Search over the biaxial strain in the (001) plane for a target volume per atom of SiGe4Sn3 (Cm)

We searched for the biaxial strain in the (001) plane that brought the volume per atom of SiGe4Sn3 (Cm) to 28.036 Å³, within 0.040 Å³, using PBE calculations performed with VASP 6.6.1. The grid of settings comprised -1, -0.5, 0, +0.5 and +1 % only.

A first calculation was made at +1 % and gave 28.205 Å³. The value obtained so far was too high. Since stretching a crystal usually gives it more volume, the next run used 0 %, which gave 27.840 Å³.

A straight line through the last two runs reached the target at about +0.54 %. The nearest available setting was +0.5 %, which gave 28.027 Å³. With this result inside the tolerance, the search ended.